# Finding the strain along [1-100] under uniaxial stress at which Mn2SeS (P-6m2) reaches a target mean nearest-neighbour distance

We look for the strain along [1-100] under uniaxial stress at which Mn2SeS (P-6m2) has a mean nearest-neighbour distance of 2.447 Å. A difference of 0.002 Å is allowed. The runs use PBEsol in GPAW. The choice is limited to -2, -1, 0, +1 and +2 %. A run at a setting in between is not possible.

We start at 0 %. The result is 2.477 Å.

From physics we know that stretching a crystal usually moves its atoms apart. The current value is too high, so we move to -2 %. The result is 2.448 Å.

The value matches 2.447 Å within the tolerance, and no further run is needed.